Consider GaInAsP (Pmm2). Calculations with LDA in GPAW are used to find the strain along [001] under uniaxial stress at which its minimum direct gap equals 0.402 eV, to within 0.006 eV. Only the settings -3.6, -2.4, -1.2 and 0 % are open to calculation, so the search proceeds over this list alone.

At 0 %, the starting point, the result is 0.310 eV.
With the first setting taken from one end of the range, the value it gives is too low, and so the search can only continue in one direction. Moving on to -1.2 %, we obtain 0.353 eV.
A straight line through the last two runs reaches the target at about -2.6 %. The nearest available setting is -2.4 %, and it gives 0.389 eV.
That moved towards the target without reaching it, so the next run goes on to -3.6 % and yields 0.420 eV.
The search therefore ends without a setting that satisfies the tolerance. Between the neighbouring settings -3.6 % and -2.4 % the result passes through the target of 0.402 eV, but neither run lands close enough to it. The best we can offer is -2.4 %, with 0.389 eV. Interpolating linearly between the two results, we would expect to reach the target at about -2.9 %.